## Screen of crystals of four elements by volume per atom

This section looks for a crystal among 13 crystals of four elements whose volume per atom is 27.61 Å³, within 0.80 Å³. Candidates are calculated one after another with PET-MAD-S 1.6 in UPET. Already available for all candidates is the mean atomic mass, given in this table.

```
candidate,mean atomic mass (u)
BaHfBiSb (R3m),161.64
Cd2SiGeN4 (P3m1),47.70
Zr2ZnPbS6 (Pmm2),64.74
Sr2ZnWO6 (P2_1/c),52.05
HfSi3Pb2N8 (C2),56.37
Mg2Cd4HgSe7 (R3m),89.40
VW3CN3 (P3m1),82.06
ZrHfCN (Pm),73.93
CdHgAsCl (R3m),105.84
LuGa2InO6 (R3),52.52
TaWMo2P4 (Pmm2),85.07
Ga4SbAs2P (P3m1),72.68
TiNbCN (Cm),41.70
```

Guided by earlier results for crystals of four elements, the search assumes that a higher mean atomic mass mostly means a larger volume per atom.

The first candidate is VW3CN3, and its volume per atom comes out as 9.89 Å³.

The result falls short of the target. Moving to a higher mean atomic mass, the next candidate is BaHfBiSb (161.64 u), which gives 33.28 Å³.

That is too high, so a crystal with a lower mean atomic mass comes next: CdHgAsCl, with 105.84 u. It gives 30.07 Å³.

Since the value is above the target, a candidate with a lower mean atomic mass is chosen: Mg2Cd4HgSe7, at 89.40 u. Its result is 28.24 Å³.

With this result, the search has found its crystal.